The question is at which strain along [0001] under uniaxial stress the density of Hf2NbN3 (P-3m1) reaches 11.91 g/cm³, within 0.01 g/cm³. We answer it with PBE calculations in CP2K. Runs exist for 0, +1.5, +3 and +4.5 %. Those are the only settings we can pick from.

Our first setting is 0 %, and it gives 11.98 g/cm³.

The current value is too high. It is known that stretching a crystal usually lowers its density. Following that, the next setting is +1.5 %, with a result of 11.91 g/cm³.

This is close enough to the target of 11.91 g/cm³, and we can stop.